For In2SbP (R3m), which share of In replaced by Ga gives a mean nearest-neighbour distance of 2.52 Å, within 0.01 Å? I find out by running PBEsol calculations in VASP 6.6.1. Runs are available at 0, 37.5, 50, 75 and 100 % and at no other setting.

I start at 75 % and get 2.50 Å.

The result falls short of the target, and a single run gives no direction. I therefore try 50 %, which yields 2.52 Å.

With 2.52 Å at 50 %, I have reached 2.52 Å within the tolerance, after two runs.